Which of 11 crystals of space group P-1 has a formation energy of -1.0021 eV/atom, within 0.0600 eV/atom? Candidates are calculated one by one, using PBEsol in VASP. The mean nearest-neighbour distance of each candidate is known from earlier calculations and is listed below.

| candidate | mean nearest-neighbour distance (Å) |
|---|---|
| Ag4TeO5 | 2.058 |
| BaCdAs2O7 | 1.840 |
| CsKTl2O2 | 2.487 |
| Cd2B2O5 | 1.558 |
| HfTa2WO8 | 2.018 |
| La3SiI5 | 2.984 |
| V2GaBiO8 | 1.815 |
| La3GeI5 | 3.014 |
| Cs2SiTe4 | 2.872 |
| VCdBiO6 | 1.895 |
| La3CI5 | 2.771 |

For crystals of space group P-1, previous results indicate that the formation energy is mostly higher where the mean nearest-neighbour distance is larger. The choice of the next candidate follows this trend. The first calculation, for Cd2B2O5, yields -1.9024 eV/atom. This is below the target, so a crystal with a larger mean nearest-neighbour distance was chosen next: CsKTl2O2, whose mean nearest-neighbour distance is 2.487 Å. It gives -0.9948 eV/atom. That identifies the crystal sought. The search is complete after two runs.